For CuI (zinc blende), the share of I replaced by Cl is sought at which the effective hole mass comes to 0.51 mₑ (within 0.02 mₑ). The runs use PBEsol in VASP. Only the settings 0, 25, 50, 75 and 100 % are available for runs.

A first run at 75 % yields 0.59 mₑ.
The result exceeds the target. A second run, at 25 %, shows the direction and gives 0.43 mₑ.
A straight line through the last two runs reaches the target at about 50 %. The nearest available setting is 50 %, which gives 0.51 mₑ.
At 50 % the value is 0.51 mₑ, which meets the target of 0.51 mₑ. The search took three runs.